**Search over pressure for a target density of Ni3AgSn2Sb (Cm)**

For Ni3AgSn2Sb (Cm), the question was at which pressure its density would equal 9.30 g/cm³, within 0.05 g/cm³. It was answered with PBEsol calculations run in VASP 6.6.1. No runs were possible at settings other than 0, 4, 8, 12 and 16 GPa.

The search began at 0 GPa, which gave 9.03 g/cm³. At this point the result was too low. It is known that pressure raises the density, so the search moved to 4 GPa. This gave 9.33 g/cm³.

The result matched the target of 9.30 g/cm³ within the tolerance, and no further runs were made. Exactly 9.30 g/cm³ would have been reached at about 3.60 GPa, interpolating between the runs.